Target formation energy search in crystals of space group C2/m

Using Quantum ESPRESSO with PBEsol, candidates from 13 crystals of space group C2/m are calculated one by one until one has a formation energy of -2.24 eV/atom within 0.10 eV/atom. Listed below is the mean nearest-neighbour distance for each candidate, taken from earlier calculations.

```
candidate  mean nearest-neighbour distance (Å)
Hf3Ta2N5                                  2.20
Y2ScAg3O6                                 2.09
Ni2Cu3                                    2.47
Ge2OF5                                    1.84
Al4GeO8                                   1.80
La2Ta2O9                                  2.00
Ti3Cr2N5                                  2.05
Cr5Te8                                    2.68
Nb2W3                                     2.73
TaNb4C5                                   2.21
ZrNbN2                                    2.21
Al4NiCu                                   2.59
InCuO                                     1.98
```

Guiding the choice is a trend from earlier results for crystals of space group C2/m: those with a larger mean nearest-neighbour distance mostly have a higher formation energy. Starting with Cr5Te8 gives -0.14 eV/atom. Since the result exceeds the target, Y2ScAg3O6 follows, with a smaller mean nearest-neighbour distance of 2.09 Å, and yields -2.31 eV/atom. That matches the target of -2.24 eV/atom, so this is the crystal the search was looking for. Total: two runs.